It is to be determined at which strain along [010] under uniaxial stress the volume per atom of KZr2BiO6 (Pmm2) reaches 15.30 Å³, within 0.02 Å³. This is answered by calculations with MACE-MPA-0 in MACE. The available settings are limited to 0, +1.2, +2.4 and +3.6 %, and no runs are possible at other values.

Starting at 0 %, the first result is 15.10 Å³. The value obtained so far is too low. Since stretching a crystal usually gives it more volume, the next run is made with +1.2 %, which gives 15.17 Å³. The last two runs are joined by a straight line, which meets the target at roughly +3.4 %. A run at +3.6 %, the nearest available setting, yields 15.33 Å³. The target is enclosed by the runs at +1.2 % and +3.6 %. A setting between them, +2.4 %, is therefore chosen, and 15.25 Å³ is obtained. A setting within the tolerance is not found. The results for the adjacent settings +2.4 % and +3.6 % lie on either side of the target of 15.30 Å³, each outside the tolerance. Of the two, +3.6 % is closer, at 15.33 Å³. The target is estimated to be reached at about +3.2 % by a straight line between them.

For reference, all runs are tabulated below in order of execution.

```
strain (%)  volume per atom (Å³)
0                          15.10
1.2                        15.17
3.6                        15.33
2.4                        15.25
```